### Which share of Te replaced by S gives ZnTe (zinc blende) the desired density

Target: a density of 5.357 g/cm³ for ZnTe (zinc blende), within 0.080 g/cm³. Setting: share of Te replaced by S. Method: PBE+U+D3(BJ) in the unnamed plane-wave code. Calculations are available only at 0, 25, 50, 75 and 100 %.

Run one uses 100 % and gives 4.130 g/cm³. The search began at an end of the available settings. That result falls short of the target. The next candidate is 75 %, on the only side left. It yields 4.658 g/cm³.

The last two runs suggest, by a straight line, about 42 %. The closest setting we can use is 50 %. It yields 5.079 g/cm³. A straight line through the last two points meets the target near 33 %. We take 25 %, the nearest setting, which gives 5.407 g/cm³. This value is close enough to 5.357 g/cm³. The search is complete after four runs.